**A target effective electron mass among crystals of space group Fm-3m**

Target: an effective electron mass of 0.36 mₑ, with a tolerance of 0.02 mₑ. Candidates: 15 crystals of space group Fm-3m. Each is calculated in turn with PBE in ABINIT.

The candidates and their minimum direct gap, as found in earlier calculations, are these:

\begin{tabular}{lr}
\hline
candidate & minimum direct gap (eV) \\
\hline
Cs2SnCl6 & 2.6 \\
NaPF6 & 7.1 \\
Rb2ScAgBr6 & 2.9 \\
Tl2SnCl6 & 2.4 \\
K2PtBr6 & 1.2 \\
BaCaZr2O6 & 3.2 \\
Na2YAuCl6 & 2.3 \\
K2PtH6 & 4.1 \\
Li3Bi & 0.9 \\
ScPb2SbO6 & 2.7 \\
Ba2TiSnO6 & 2.7 \\
K2SnBr6 & 1.2 \\
Rb2SnBr6 & 1.2 \\
SrSn2PbO6 & 1.0 \\
NaSbF6 & 4.9 \\
\hline
\end{tabular}

Earlier results for crystals of space group Fm-3m point to a trend. A larger minimum direct gap mostly comes with a larger effective electron mass, so we pick candidates accordingly.

1. For Na2YAuCl6, the first crystal calculated, the effective electron mass is 0.39 mₑ.
2. The last value is too high. A smaller minimum direct gap points to K2PtBr6, at 1.2 eV, which gives 0.51 mₑ.
3. With K2PtBr6, the value moved the wrong way despite the guide, which shows that the minimum direct gap does not decide everything. We carry on. Since the value was above the target, the search moved to a smaller minimum direct gap with Li3Bi, at 0.9 eV, which gave 0.34 mₑ.

The result is close enough to 0.36 mₑ, so we have found the crystal we were after.